A crystal with a chosen transverse speed of sound among crystals that contain manganese

Using MACE-MPA-0 in MACE 0.3.16, the transverse speed of sound was calculated for one candidate at a time, to find which of 14 crystals that contain manganese reaches 1.6 km/s, within 0.1 km/s. The table lists the mean nearest-neighbour distance of the candidates, as obtained in earlier calculations.

| candidate | structure | mean nearest-neighbour distance (Å) |
|---|---|---|
| Mn2NCl | P-4m2 | 2.0320 |
| Mn2FePd4Pt | Pmm2 | 2.6929 |
| Mn2FeGe | F-43m | 2.4867 |
| MnFe2Co2Ni7 | P2/m | 2.4945 |
| Mn3Si | Pm-3n | 2.2980 |
| MnS | rock salt | 2.5586 |
| MnFeNi5Pt | Pmmm | 2.5096 |
| MnFe2Pd3 | Pmmm | 2.6870 |
| Mn2SiB | Pmn2_1 | 2.0935 |
| MnCdTe2 | R-3m | 2.9410 |
| Mn6PdIr | P-6m2 | 2.5463 |
| NdMn6Si5Ge | P6mm | 2.4945 |
| Zr2V3Mn | R-3m | 2.6651 |
| Mn7Co | Cmmm | 2.4268 |

For crystals that contain manganese, previous calculations suggest a simple rule: where the mean nearest-neighbour distance is larger, the transverse speed of sound is mostly lower. The next candidate is picked accordingly.

First in line is MnS. Its transverse speed of sound is 2.8 km/s.

Since the value is too high, the next candidate should have a larger mean nearest-neighbour distance. That is Mn2FePd4Pt, at 2.6929 Å, and it yields 2.4 km/s.

The result lies above the target. We therefore moved to a larger mean nearest-neighbour distance and tried MnCdTe2 (2.9410 Å), which gives 1.7 km/s.

So this is the crystal we were after, and no further candidates need checking.